The task is to find, among 12 crystals of space group P3m1, one whose elastic constant C12 is 102 GPa, within 4 GPa. Candidates are calculated one after another with PET-OMAD-S in UPET 0.3.1.

From earlier calculations, the mean nearest-neighbour distance of each candidate is already known:

\begin{tabular}{lr}
\hline
candidate & mean nearest-neighbour distance (Å) \\
\hline
Si2Ge2PbC & 2.274 \\
CdHg5Te3S3 & 2.627 \\
AlBSbP & 2.149 \\
GaIn5Sb6 & 2.777 \\
NbSi7C8 & 1.902 \\
B3SbAs2N2 & 1.769 \\
AlInP2 & 2.412 \\
CdHgSeS & 2.559 \\
Ga5BP2N4 & 1.923 \\
MgZnBeTe3 & 2.556 \\
TaNb3Si2C6 & 1.989 \\
Nb2Si4Ge3C3 & 2.118 \\
\hline
\end{tabular}

Earlier results for crystals of space group P3m1 show that those with a larger mean nearest-neighbour distance mostly have a lower elastic constant C12. We use this to guide the choice.

The first candidate is CdHgSeS, with an elastic constant C12 of 48 GPa. The result is below the target, which points to a crystal with a smaller mean nearest-neighbour distance. For AlBSbP, with a mean nearest-neighbour distance of 2.149 Å, the value obtained is 58 GPa. That's too low, so next is a crystal with a smaller mean nearest-neighbour distance: NbSi7C8, at 1.902 Å. It gives 105 GPa. The result is close enough to 102 GPa, so we have found the crystal we were after.